Here the task is to pick, out of 16 crystals that contain arsenic, one whose transverse speed of sound is 1.92 km/s, within 0.04 km/s. Each candidate is run separately with MACE-MPA-0+D3(BJ) in MACE. The table lists the known mean atomic mass for each candidate.

```
candidate        structure  mean atomic mass (u)
Ga2InSb2As              Cm                  95.5
Al3Ga2InAs5P            Cm                  61.7
Al3In3Sb4As2            Cm                  88.5
Zn4Si3GeAs8            P-4                  63.6
GaInAsN                 Cm                  68.4
Ba2Ca2BiAsS           I4mm                  95.8
Ca3Ag3AsP2             P-6                  64.5
AlAs           zinc blende                  51.0
GaIn3Bi2As2          P-4m2                 122.7
In4SbAs2P             P3m1                  95.2
Zn3In3AsP2Te3           Cm                  88.4
In3AsP2             P6_3mc                  80.2
Y4As2S3              P-6m2                  66.8
GaIn3As2P2           P-4m2                  78.2
Li2TaAsO6               R3                  36.6
Ga5InAs6              P3m1                  76.1
```

For crystals that contain arsenic, earlier results suggest that a higher mean atomic mass usually comes with a lower transverse speed of sound, so the choice follows that trend.

1. A first run on Li2TaAsO6 yields 2.93 km/s.
2. With the last result too high, Zn3In3AsP2Te3 follows (mean atomic mass 88.4 u, which is higher), and it gives 2.03 km/s.
3. Based on a straight line through the previous two results, a mean atomic mass of about 94.7 u should do it. That makes In4SbAs2P (95.2 u) the best choice left, and it gives 1.93 km/s.

With that, the search is over, since this crystal meets the target within tolerance.